**Searching crystals of space group Pmma for a crystal with a target Debye temperature**

Among 9 crystals of space group Pmma, I searched for one whose Debye temperature is 294 K to within 9 K. Each candidate was calculated separately with MACE-MPA-0 in MACE.

The table below gives the mean nearest-neighbour distance of each candidate, taken from earlier calculations.

\begin{tabular}{lr}
\hline
candidate & mean nearest-neighbour distance (Å) \\
\hline
ThLaZn4 & 2.84 \\
CoPt & 2.61 \\
ZnCdSnO4 & 2.06 \\
ZnCdGeO4 & 1.98 \\
MnFe3 & 2.45 \\
PdIr3SiGe & 2.50 \\
AlMoN2 & 2.07 \\
TiCu & 2.67 \\
In3Ru2Pb & 2.78 \\
\hline
\end{tabular}

Earlier results for crystals of space group Pmma show that those with a larger mean nearest-neighbour distance mostly have a lower Debye temperature. I use this to guide the choice.

I began with CoPt, whose Debye temperature I calculated as 337 K.

To bring the value down, I picked TiCu, with a larger mean nearest-neighbour distance (2.67 Å), and got 298 K.

This is the crystal the search was meant to find, and no further candidates need checking.